This search targets a volume per atom of 15.9 Å³, within 0.1 Å³, for Na4SnO3 (Cc). The variable is the biaxial strain in the (100) plane, and r2SCAN calculations in VASP supply each value. Only the settings -2.4, -1.6, -0.8 and 0 % enter the calculations, so the answer must come from among them.

At 0 %, the first calculation yields 16.5 Å³. The value so far is too high. Since stretching a crystal usually gives it more volume, the search moves to -0.8 %, which gives 16.3 Å³. Drawing a straight line through the two latest results puts the target near -2.40 %. At -2.4 %, the closest setting on offer, the result is 15.9 Å³. The value now falls within the tolerance, which ends the search after three runs.